What pressure gives Cs2Zn3SeN2 (P6/mmm) the volume per atom we want?

At which pressure does the volume per atom of Cs2Zn3SeN2 (P6/mmm) reach 30.01 Å³, give or take 0.40 Å³? Calculations with PBE in VASP 6.6.1 can answer that. The choice is limited to the settings that can actually be calculated, namely 0, 1.5, 3 and 4.5 GPa.

The search opens at 0 GPa, with a result of 31.05 Å³. Physics gives a clear hint here, since pressure lowers the volume per atom. As the value so far is too high, the next step is 3 GPa, which yields 27.49 Å³. Drawing a straight line through the last two results puts the target near 0.9 GPa. We take 1.5 GPa, the closest setting on offer, and get 28.83 Å³. Neither 0 GPa nor 1.5 GPa works. These neighbouring settings give results on either side of the target of 30.01 Å³, but both fall outside the tolerance. The best we can do is 0 GPa, which gives 31.05 Å³, while a straight line between the two results crosses the target at about 0.7 GPa.

Here is the full list of runs, set out in the order in which they were made.

| pressure (GPa) | volume per atom (Å³) |
|---|---|
| 0 | 31.05 |
| 3 | 27.49 |
| 1.5 | 28.83 |